## Finding a crystal with a given Young's modulus among crystals that contain aluminium

We want to find, among 12 crystals that contain aluminium, one with a Young's modulus of 56 GPa, give or take 5 GPa. Candidates are calculated one after another with PET-OMat-S in UPET.

We already have the formation energies of all the candidates from earlier work:

| candidate | structure | formation energy (eV/atom) |
|---|---|---|
| MnAlInNi | P4mm | -0.1947 |
| Ti3TaAl8 | Imm2 | -0.3925 |
| Al3In5Sb6AsP | Pm | -0.1470 |
| Al5As2N3 | I-4m2 | -0.7297 |
| Al3SbPN | P3m1 | -0.3051 |
| AlCoNi | P3m1 | -0.1499 |
| Al6Co2RhIr3 | P-3m1 | -0.8674 |
| AlGaInSb3 | Cm | -0.1196 |
| AlGa6Sb3As4 | R3m | -0.2421 |
| TiAl2Pt | Heusler | -0.6209 |
| AlInCoNi | I4/mmm | -0.2137 |
| TiAl3Ni4 | Im-3m | -0.5728 |

Earlier results for crystals that contain aluminium show that those with a higher formation energy mostly have a lower Young's modulus, which guides the choice.

The first candidate is MnAlInNi, and its Young's modulus comes out as 147 GPa. Since the value is too high, a crystal with a higher formation energy comes next. That is AlGaInSb3, at -0.1196 eV/atom, and it yields 59 GPa. The result meets the target of 56 GPa, so this is the crystal we wanted.